**Finding the pressure at which La4S3O3 (P2/m) reaches a target volume per atom**

At what pressure does La4S3O3 (P2/m) reach a volume per atom of 21.16 Å³, within 0.07 Å³? Calculations with PBEsol in VASP 6.6.1 can answer that, as follows. Of all the settings one might want, only 0, 1.5, 3, 4.5 and 6 GPa can actually be computed.

The first calculation is at 6 GPa and yields 19.67 Å³. So far the result is too low, and because pressure lowers the volume per atom, the search moves to 4.5 GPa. That run gives 19.97 Å³.

A linear estimate based on the last two runs suggests -1.5 GPa. The closest setting is 0 GPa, and the calculation there gives 21.12 Å³. That is within tolerance of the target, so the search stops here.

To keep track, this table collects each run mentioned above in chronological order.

```
pressure (GPa)  volume per atom (Å³)
6                              19.67
4.5                            19.97
0                              21.12
```